Worked exercise: from a list of 11 crystals of space group P3m1, identify one with a density of 10.199 g/cm³, give or take 0.300 g/cm³. The calculations use PBEsol in GPAW 26.7.0 and are done one by one. The mean atomic mass of each candidate is already known and is given in the table below.

```
candidate    mean atomic mass (u)
Nb4WCN4                        62
Zn2HgTe2Se                    111
MgHg5Te3Se3                   137
TaSiGe2                        89
Zn3HgSe2S2                     77
BaTlSiH                        93
Si3SnO8                        28
MgZn2TeSe2                     73
Si6Ge5Sn                       54
Si5C                           25
In3Pb5                        173
```

In earlier results for crystals of space group P3m1, those with a higher mean atomic mass have mostly had a higher density, so we choose candidates with this in mind.

Starting with MgZn2TeSe2, the calculation gives 4.780 g/cm³.

That is too low, so we turn to a crystal with a higher mean atomic mass: MgHg5Te3Se3, whose mean atomic mass is 137 u. It gives 7.263 g/cm³.

To bring the value up, we move to In3Pb5, whose mean atomic mass of 173 u is higher. Its result is 10.172 g/cm³.

This is the crystal we were looking for, so the search ends here.